Here is the search for an elastic constant C13 of 57.8 GPa, within 3.0 GPa, among 9 crystals of space group P3m1 that contain nitrogen. The elastic constant C13 was calculated for one candidate at a time, with PBE in the unnamed plane-wave code.

The candidates' formation energies, from calculations done earlier, are set out in this table:

| candidate | formation energy (eV/atom) |
|---|---|
| Sc2GaN3 | −1.2090 |
| Al2B2AsPN2 | −0.6330 |
| Nb2WCN2 | −0.7558 |
| AlBPN | −0.7437 |
| GaBPN | −0.3903 |
| B2PN | −0.2302 |
| YScInN3 | −1.0477 |
| InBPN | −0.1105 |
| In2PN | 0.1130 |

Earlier results for crystals of space group P3m1 that contain nitrogen show that those with a higher formation energy mostly have a lower elastic constant C13, and I used that to guide the choice. I started with Nb2WCN2, which came out at 143.6 GPa. Too high, so I moved to a crystal with a higher formation energy, namely In2PN (0.1130 eV/atom), which gave 48.4 GPa. A straight line through the last two results puts the target at a formation energy of about 0.0272 eV/atom. Of those left, InBPN comes nearest with −0.1105 eV/atom, and it gave 49.3 GPa. Since the result is below the target, I picked B2PN, whose formation energy is lower, at −0.2302 eV/atom. It came out at 55.9 GPa. So this is the crystal in question, and the search ended after four runs.